We want the mean nearest-neighbour distance of Sn4TeSeS2 (C2/m) to come to 2.971 Å, give or take 0.002 Å, and we look for the biaxial strain in the (100) plane that does this. Each run is a PBE calculation in CP2K. Our choice is restricted to -0.5, 0, +0.5 and +1 %, because these are the only settings at which a run can be done.

Our first calculation is at 0 %. It gives 2.980 Å. The current value is too high, and since stretching a crystal usually moves its atoms apart, we choose -0.5 % for the next run. It yields 2.970 Å. This is close enough to 2.971 Å, so the search is complete after two runs.